I want to find which of 10 crystals of space group R-3m that contain arsenic has a density of 10.037 g/cm³, within 0.300 g/cm³. I calculate the density for one candidate at a time with PBEsol in Quantum ESPRESSO 7.5. The table below gives the mean atomic mass of each candidate, which I already had.

```
candidate  mean atomic mass (u)
In2AsP                       84
CsAsF6                       40
BaNa6As                      44
Ga2AsP                       61
BAs                          43
Rh4SbAs                     101
Rh4SnAs                     101
GaAs                         72
Zn6As3P                      65
NaAs3                        62
```

I go by a trend among crystals of space group R-3m that contain arsenic: a higher mean atomic mass usually comes with a higher density.

I started with Zn6As3P and got 5.588 g/cm³. The result is below the target, so I picked Rh4SbAs, with a higher mean atomic mass of 101 u. Result: 10.218 g/cm³. That matches 10.037 g/cm³ within tolerance, so I have my crystal.